The aim is a minimum direct gap of 1.36 eV for SiPbS3 (R3c), within 0.01 eV. The strain along [0001] under uniaxial stress required is searched for with WC in GPAW. Calculations are available for -2, -1, 0, +1 and +2 % only.

The first calculation, at −2 %, results in 1.25 eV.

A value that is too low was obtained in the first run, which used the extreme setting. Only one side is therefore left, and 0 % is run next, giving 1.32 eV.

Linear estimation from the last two results gives about +1.1 %. At +1 %, the nearest setting available, 1.36 eV is obtained.

With this, the tolerance is satisfied. In total, three runs were made.

The table below gives every run in the order performed.

| strain (%) | minimum direct gap (eV) |
|---|---|
| −2 | 1.25 |
| 0 | 1.32 |
| 1 | 1.36 |